# Memo: biaxial strain in the (11-20) plane needed to reach a target minimum optical phonon frequency for AlAgO2 (P6_3/mmc)

To find the biaxial strain in the (11-20) plane that brings the minimum optical phonon frequency of AlAgO2 (P6_3/mmc) to 58.22 cm⁻¹ (within 0.90 cm⁻¹), a series of PBEsol calculations was run in the unnamed plane-wave code. Runs are available only at -1.5, -0.75, 0, +0.75 and +1.5 %.

A first calculation at 0 % returns 51.69 cm⁻¹. The result falls short of the target, and a single run cannot tell which way to move. At +1.5 %, the second run gives 58.81 cm⁻¹. The result meets the target (58.22 cm⁻¹) within tolerance. Search complete. For reference, interpolation gives about +1.376 % as the setting for exactly 58.22 cm⁻¹.